To find the strain along [100] under uniaxial stress at which TiNbAl6 (Cmmm) attains a mean nearest-neighbour distance of 2.7055 Å, within 0.0020 Å, we performed a series of PBE calculations with VASP. Since runs are possible only at -1.5, -1, -0.5 and 0 %, the answer is restricted to these values.

The first calculation, at 0 %, gives 2.7131 Å.

It is known that stretching a crystal usually moves its atoms apart. As the current result was too high, this pointed to -0.5 % as the next setting, and the run there gave 2.7055 Å. This value lies within the tolerance, so the search was complete after two runs.